## Identifying a crystal with a specified defect formation energy among point defects in crystals that contain lead

We looked for a defect formation energy of 11.782 eV, within 0.100 eV, among 9 point defects in crystals that contain lead. One candidate at a time was calculated with MACE-MPA-0+D3(BJ) in MACE 0.3.16. The outward shift of the neighbours of each candidate is known from earlier calculations and is listed below.

| candidate | crystal structure | defect | mean outward shift of neighbours (Å) |
|---|---|---|---|
| Ba2ZrPbO6 | Fm-3m | Pb-on-Ba antisite, cell of 40 atoms | −0.013 |
| TaAlPb2O6 | Pmm2 | O vacancy (site 2 of 5), cell of 39 atoms | 0.265 |
| TiSnPb2O6 | Amm2 | O vacancy (site 5 of 5), cell of 29 atoms | −0.353 |
| ZrTi2Pb3O9 | Cmm2 | Ti vacancy, cell of 29 atoms | 0.492 |
| BaCa2PbO | P4/mmm | Ba vacancy, cell of 29 atoms | 0.039 |
| Cs2PbO3 | Cmcm | O vacancy (3-fold site), cell of 35 atoms | −0.249 |
| ScNbPb2O6 | Amm2 | Pb vacancy, cell of 29 atoms | 0.210 |
| ZrHfPb2O6 | R3m | O vacancy (3-fold site), cell of 29 atoms | 0.096 |
| ZrTiPb2O6 | P4mm | O vacancy (next to 2 Ti), cell of 29 atoms | 0.133 |

Among point defects in crystals that contain lead, a larger outward shift of the neighbours mostly goes with a higher defect formation energy, according to earlier results. We use this to guide the search.

The Pb-on-Ba antisite in Ba2ZrPbO6 was calculated first and gave a defect formation energy of 4.380 eV. The value was too low. The next candidate, the O vacancy in TaAlPb2O6, has a larger outward shift of the neighbours of 0.265 Å, and it gave 4.699 eV. To raise the result, the next candidate needed a larger outward shift of the neighbours. The Ti vacancy in ZrTi2Pb3O9, with 0.492 Å, gave 11.842 eV. It is therefore the crystal that was looked for. The search required three runs.